A maximum zone-centre phonon frequency without LO shift of 529.5 cm⁻¹, within 20.0 cm⁻¹, is looked for among 10 crystals of three elements. Candidates are calculated singly with PET-OMat-S in UPET.

For reference, mean nearest-neighbour distance is listed below for all candidates, taken from calculations made earlier.

| candidate | structure | mean nearest-neighbour distance (Å) |
|---|---|---|
| SrNi2O6 | P-31m | 1.9311 |
| Fe3NiB2 | Fmm2 | 2.1422 |
| Co3SiGe | Cmcm | 2.3160 |
| MgZn5P4 | P-42m | 2.4748 |
| Sn5TeSe4 | C2/m | 3.0240 |
| Au3Sn2Sb2 | Cm | 2.8648 |
| ZrMoN2 | P4/mmm | 2.2295 |
| TiCu2Mo | Pmmm | 2.6099 |
| InPdSn | Amm2 | 2.8807 |
| InNi2Ag | Heusler | 2.6736 |

For crystals of three elements, earlier results indicate that the maximum zone-centre phonon frequency without LO shift is mostly lower when the mean nearest-neighbour distance is larger. This trend was applied when selecting candidates.

The first candidate is Au3Sn2Sb2, for which 131.5 cm⁻¹ is obtained. Too low a value is found, so the search moves to a smaller mean nearest-neighbour distance. For Fe3NiB2, with 2.1422 Å, 522.6 cm⁻¹ is obtained. Since the result lies within the tolerance of the target, the search among the crystals is ended here, after two runs.